This search targets a formation energy of -0.7402 eV/atom, within 0.1000 eV/atom, among 13 crystals that contain titanium. Each candidate is calculated separately with PBE in CP2K 2026.2. For each candidate, the mean nearest-neighbour distance is known from earlier calculations and is listed below.

```
candidate             structure  mean nearest-neighbour distance (Å)
Ti3Co2PtSi2Ge              Amm2                               2.4236
HfTiO4                    P-4m2                               1.9785
TiCO4                      Cmmm                               1.7481
Ti3NiSi4                     Pm                               2.4326
Ti3Ag                    I4/mmm                               2.8227
ZrTi2VSi2Ge2               Pmmm                               2.6052
Li2TiAl                 Heusler                               2.6864
Ti2N2O                   Cmc2_1                               1.8592
TiBiO3         cubic perovskite                               2.1534
ZrTiN2                    P-6m2                               2.2027
Sr2TiIrO6                P4/mbm                               2.1005
TiTaC                      Cmmm                               2.1336
TiWGe4                   P4/mmm                               2.7409
```

The choice of the next candidate follows a trend seen in earlier results for crystals that contain titanium: a larger mean nearest-neighbour distance mostly accompanies a higher formation energy.

We start with Sr2TiIrO6, which gives -2.3986 eV/atom. This is too low, so a crystal with a larger mean nearest-neighbour distance follows: Li2TiAl, with 2.6864 Å. It gives 0.0723 eV/atom. From a straight line through the latest two points, the target corresponds to a mean nearest-neighbour distance of about 2.4937 Å. We calculate Ti3NiSi4 (2.4326 Å), the closest match, and obtain -0.5402 eV/atom. A linear estimate from the last two results places the target near a mean nearest-neighbour distance of 2.3497 Å. The closest remaining candidate, Ti3Co2PtSi2Ge at 2.4236 Å, yields -0.7407 eV/atom. After four runs, this crystal is identified as the one sought.